Searching crystals of space group Fm-3m that contain carbon for a target shear modulus

Using MACE 0.3.16 at the MACE-MPA-0 level, I search 13 crystals of space group Fm-3m that contain carbon for a shear modulus of 66 GPa, with a tolerance of 3 GPa, calculating one candidate at a time. For each candidate, earlier calculations provide the formation energy, which I list below.

```
candidate  formation energy (eV/atom)
Zr6AlSnC2                       -0.58
Co8CN                            0.09
Cr6Cu2CN                        -0.03
Ti6AlSnC2                       -0.63
Mn6AlGaC2                       -0.22
Fe8CN                            0.02
Mn8CN                           -0.14
ZnFe6HgC2                        0.12
Mg2Sc6C                         -0.19
Nb6AlSnC2                       -0.31
Ca6SiCO2                        -1.12
AlFe6SnC2                       -0.06
Ni8CN                            0.10
```

For crystals of space group Fm-3m that contain carbon, earlier results indicate that the shear modulus is mostly higher where the formation energy is higher. This guides my choice. The first candidate is Cr6Cu2CN, for which I obtain 97 GPa. The value lies above the target, so I select Zr6AlSnC2, with a lower formation energy of -0.58 eV/atom. I find 65 GPa. The value agrees with 66 GPa within the tolerance, so this crystal is the answer to the search.